**Finding the biaxial strain in the (001) plane that gives TaNbV2N4 (Pmm2) its target mean nearest-neighbour distance**

This memo tracks a search: for TaNbV2N4 (Pmm2), what biaxial strain in the (001) plane brings the mean nearest-neighbour distance to 2.146 Å within 0.001 Å? Each run uses PBEsol in GPAW. We can run the calculations at 0, +1, +2 and +3 % and at no other settings.

Our first run is at 0 %. It comes out at 2.122 Å. So far the result is too low. We know that stretching a crystal usually moves its atoms apart, so that points to +1 % as the next setting. It gives 2.132 Å.

From the last two runs, a linear estimate lands at about +2.4 %. The closest setting we can use is +2 %. Result: 2.141 Å. The straight line through the two most recent runs hits the target around +2.6 %. At +3 %, the nearest available setting, we get 2.146 Å. That result is within the tolerance, which wraps up the search after four runs.